## A target formation energy among crystals of three elements

Goal: a formation energy of −2.419 eV/atom, within 0.060 eV/atom, among 10 crystals of three elements. Method: PBE in Quantum ESPRESSO, applied to one candidate after another.

Previous calculations already give one property for each candidate. That property is the mean nearest-neighbour distance. The table shows it.

| candidate | mean nearest-neighbour distance (Å) |
|---|---|
| Sr2NF (R-3m) | 2.63 |
| Nb2SiC (R-3m) | 2.33 |
| Nb2PbO6 (R3) | 1.97 |
| Y3AlN4 (P-43m) | 2.10 |
| SrPt3O4 (Pm-3n) | 2.15 |
| MgAuN (half-Heusler) | 2.42 |
| K2PtCl6 (Fm-3m) | 2.61 |
| MoSiGe (I4mm) | 2.64 |
| Sc2AlBi3 (P-6m2) | 3.01 |
| Lu3Sc2N5 (R-3m) | 2.31 |

Earlier results on crystals of three elements help here. Where the mean nearest-neighbour distance is larger, the formation energy is mostly higher. The next candidate is chosen on this basis.

We start with SrPt3O4. The result is −1.025 eV/atom. Above the target, so we move to a smaller mean nearest-neighbour distance. Nb2PbO6 (1.97 Å) yields −2.393 eV/atom. That crystal meets the target of −2.419 eV/atom. The search ends after two runs.